To find the strain along [11-20] under uniaxial stress that brings the mean nearest-neighbour distance of Mg2VBO6 (R3) to 1.635 Å (within 0.001 Å), I ran a series of PET-MAD-S 1.6 calculations with UPET 0.3.1. You can't pick an arbitrary value here. Runs are possible only at -4.5, -3, -1.5 and 0 %.

I started at 0 %, which gives 1.644 Å. The value so far is too high. Since stretching a crystal usually moves its atoms apart, the next setting to try is −3 %, and that gives 1.634 Å. The result is within the tolerance around the target, which ends the search after two runs.